Here the goal is a maximum zone-centre phonon frequency without LO shift of 231 cm⁻¹, to within 20 cm⁻¹, and the candidates are 12 crystals of space group Cm. Using MACE-MPA-0 in MACE 0.3.16, we calculate them one at a time. What we already know is the mean atomic mass of each crystal:

| candidate | mean atomic mass (u) |
|---|---|
| HfSi3Ge2C2 | 54 |
| Al5NiCu2Ag2 | 54 |
| Zn6Al3GaO12 | 33 |
| Zr3GeSn2 | 97 |
| LaY3Si6N8O6 | 33 |
| Mg3CdO4 | 31 |
| Si3Ge2SnC2 | 47 |
| MgSn5O6 | 59 |
| AlGa2InSe6 | 76 |
| In4P3Cl3 | 66 |
| Zn3SnO4 | 47 |
| ZnCdHg2S4 | 88 |

Earlier results for crystals of space group Cm offer a useful guide: those with a higher mean atomic mass mostly have a lower maximum zone-centre phonon frequency without LO shift.

1. We start with AlGa2InSe6, which comes out at 261 cm⁻¹.
2. The result is above the target, so we turn to a crystal with a higher mean atomic mass, namely ZnCdHg2S4 (88 u), which gives 287 cm⁻¹.
3. The result for ZnCdHg2S4 moved away from the target, against the rule of thumb, so the mean atomic mass is not all that counts. The search goes on. To lower the result, a candidate with a higher mean atomic mass is selected, namely Zr3GeSn2 (97 u). It yields 221 cm⁻¹.

So this is the crystal we set out to find, and it took three runs to get there.